Screening crystals of four elements for a target maximum zone-centre phonon frequency without LO shift

Calculations with PET-OMat-S in UPET 0.3.1, one candidate at a time, are used to find which of 9 crystals of four elements has a maximum zone-centre phonon frequency without LO shift of 291.44 cm⁻¹, allowing 10.00 cm⁻¹.

What earlier calculations tell us about the mean nearest-neighbour distance of the candidates is summarised in this table.

| candidate | mean nearest-neighbour distance (Å) |
|---|---|
| CaSnPbCl6 (P312) | 2.8186 |
| AlGa2In3P6 (Pm) | 2.4456 |
| Mo3GeSnC3 (P3m1) | 2.0928 |
| Zn4SnTeSe4 (R3m) | 2.5046 |
| HfTiV2N4 (Pmm2) | 2.0885 |
| MgHfCu2O4 (P-6m2) | 2.0596 |
| PdPt3SiGe3 (Pm) | 2.4883 |
| In4SbAsP2 (R3m) | 2.6330 |
| Zr4HfC2N3 (R-3m) | 2.2952 |

Past results for crystals of four elements suggest that a larger mean nearest-neighbour distance mostly comes with a lower maximum zone-centre phonon frequency without LO shift. The search leans on that tendency when picking candidates.

For HfTiV2N4, the first crystal tried, the result is 607.67 cm⁻¹.

Since the value is above the target, the search moves to a crystal with a larger mean nearest-neighbour distance, namely In4SbAsP2 (2.6330 Å), which gives 295.73 cm⁻¹.

At 295.73 cm⁻¹, In4SbAsP2 hits the target, and it took two runs to find it.